### Screening crystals that contain magnesium by longitudinal speed of sound

Task: among 8 crystals that contain magnesium, find one with a longitudinal speed of sound of 8.546 km/s, within 0.200 km/s. Each candidate is calculated separately with PBE+D3(BJ) in CP2K. Before starting, look at the volume per atom of the candidates, which earlier calculations provide:

```json
[
  {"candidate": "MgGeO3", "structure": "R-3", "volume per atom (Å³)": 10.092},
  {"candidate": "MgAlSe2I", "structure": "P2/m", "volume per atom (Å³)": 27.212},
  {"candidate": "LiMgSn", "structure": "half-Heusler", "volume per atom (Å³)": 21.586},
  {"candidate": "Mg4ZnSe5", "structure": "I4/m", "volume per atom (Å³)": 20.215},
  {"candidate": "MgCuSn", "structure": "half-Heusler", "volume per atom (Å³)": 19.913},
  {"candidate": "Mg4ZnO5", "structure": "I4/m", "volume per atom (Å³)": 9.695},
  {"candidate": "MgSnO3", "structure": "R-3", "volume per atom (Å³)": 11.736},
  {"candidate": "MgAuSn", "structure": "half-Heusler", "volume per atom (Å³)": 22.466}
]
```

The choice is guided by earlier results for crystals that contain magnesium, where a lower longitudinal speed of sound is mostly found together with a larger volume per atom. We start with LiMgSn. Its longitudinal speed of sound comes out as 4.090 km/s. Too low. A smaller volume per atom is needed, so Mg4ZnO5 (9.695 Å³) is next, giving 8.595 km/s. The search among the candidates therefore ends with this crystal, whose result lies within the tolerance.